The question considered here is the pressure at which Ba2ZrTiO6 (Fm-3m) attains a mean nearest-neighbour distance of 2.16 Å, with a tolerance of 0.01 Å. Calculations with rigid-ion Morse, carried out in LAMMPS 22 Jul 2025, are used to answer it. Calculations are available only at 0, 5, 10 and 20 GPa.

At 10 GPa, the starting point, the calculation gives 2.14 Å. So far the result is too low. It is known that pressure usually brings the atoms closer together. The search therefore moves to 5 GPa, and the result there is 2.16 Å. The result meets the target of 2.16 Å within the tolerance, so the search stops after two runs.